# Matching a required work function within a set of films with (0001) faces

Which of 12 films with (0001) faces has a work function of 4.34 eV, within 0.05 eV? Candidates were calculated one at a time using PBE in GPAW.

Earlier calculations had given the following values of mean nearest-neighbour distance for the candidates.

```
candidate      crystal structure                               film  mean nearest-neighbour distance (Å)
Co3Ir2(0001)                   –            10 Å, Ir at the surface                               2.4859
Hf3Sb(0001)             P6_3/mmc                              7.7 Å                               3.0584
Lu(0001)                       –            11 Å, Lu at the surface                               3.3692
Ti(0001)                     hcp                              4.6 Å                               2.6667
Te(0001)                  P3_121                             15.9 Å                               2.8481
NbGe2(0001)               P6_222                              9.1 Å                               2.6382
Ge3Cl(0001)                    –  10 Å, H-capped, Cl at the surface                               2.3327
WSi2(0001)                P6_422                              4.4 Å                               2.5425
In3Ag2(0001)                   –            14 Å, Ag at the surface                               3.0190
ScHf3(0001)             P6_3/mmc                              7.6 Å                               3.0629
Cu2AgAu(0001)                  –             7 Å, Cu at the surface                               2.7337
Pt2Ru3(0001)                   –            11 Å, Pt at the surface                               2.6510
```

The candidates were ordered using a trend found in earlier results for films with (0001) faces: those with a larger mean nearest-neighbour distance mostly had a smaller work function.

The initial candidate, NbGe2(0001), yielded a work function of 4.22 eV. Too low. The next candidate, WSi2(0001), had a smaller mean nearest-neighbour distance (2.5425 Å) and gave 4.35 eV. This crystal matched the requirement, and the search ended after two runs.